Which biaxial strain in the (0001) plane gives FeCoNi2 (R-3m) the volume per atom I want

I wanted the biaxial strain in the (0001) plane at which FeCoNi2 (R-3m) has a volume per atom of 10.29 Å³, to within 0.01 Å³. To find it, I ran AM05 in VASP. The only settings available for runs are -1.5, -1, -0.5 and 0 %.

Starting at 0 %, I get 10.53 Å³. The result so far is too high. Since stretching a crystal usually gives it more volume, I moved to −0.5 %, which gives 10.45 Å³. The linear estimate from the last two points is about −1.50 %. I ran the closest available setting, −1.5 %, and got 10.29 Å³. This lies within the tolerance, which ends the search after three runs.